This part of the work searches over pressure for V2CuAuSe4 (P-6m2) until its density matches 8.186 g/cm³ to within 0.060 g/cm³, using PBE calculations in VASP. For now, the set of settings we can run is limited to 0, 5, 10 and 15 GPa.

We started at 15 GPa and got 8.516 g/cm³. So far the result is too high. Since pressure raises the density, we moved to 10 GPa next, and that gave 8.170 g/cm³. That is within the tolerance, so the search ends here after two runs.